The search here runs through 13 crystals of space group P-3m1 that contain oxygen, looking for an electronic permittivity of 7.3 within 0.1. Each candidate is calculated in turn with PBEsol, using the unnamed code. Each candidate's band gap has been calculated before, and the values are listed below.

| candidate | band gap (eV) |
|---|---|
| Ba3HfSn2O9 | 2.7 |
| Ba3TiSn2O9 | 2.7 |
| Ba3ZrSn2O9 | 2.8 |
| Ca2CdO3 | 2.4 |
| Ba3Ti2SnO9 | 2.6 |
| Ba2Ti3PbO9 | 1.8 |
| Ba3Zr2TiO9 | 2.6 |
| K3NaTe2O8 | 2.6 |
| Ba3Zr2HfO9 | 3.3 |
| K3NaSe2O8 | 3.8 |
| Ba2SrCaNb2O9 | 3.0 |
| AlGaAg2O4 | 0.9 |
| SrCa3Nb2O9 | 3.0 |

Guided by earlier results for crystals of space group P-3m1 that contain oxygen, the search relies on the finding that those with a larger band gap mostly show a lower electronic permittivity.

1. The search starts with K3NaTe2O8, which gives 2.8.
2. To bring the value up, a crystal with a smaller band gap is chosen: Ba2Ti3PbO9, at 1.8 eV. It gives 7.3.

This is the crystal the search was looking for, found after two runs.